This page tracks a search: what biaxial strain in the (001) plane brings the density of BaSrF4 (P4/nmm) to 5.04 g/cm³, to within 0.01 g/cm³? The calculations use LDA in SIESTA. Only -0.5, 0, +0.5 and +1 % are available as settings for the runs.

We begin with 0 %, which gives 5.02 g/cm³.
So far the result is too low. We know that stretching a crystal usually lowers its density, so the next run uses -0.5 % and gives 5.04 g/cm³.
That is within the tolerance, so no further runs are needed.